At what biaxial strain in the (0001) plane does the Fermi velocity of AlAg (WC type) come to 9.668 ×10⁵ m/s, within 0.004 ×10⁵ m/s? Calculations with PBEsol in VASP 6.6.1 provide the answer. I could run the calculations only at the following settings: 0, +0.8, +1.6 and +2.4 %.

The starting point was +0.8 %, where the value came out as 9.624 ×10⁵ m/s. As the result was below the target and its direction of change was not yet known, I tried +1.6 % next and obtained 9.665 ×10⁵ m/s. This is within the tolerance, so the search ended there after two runs.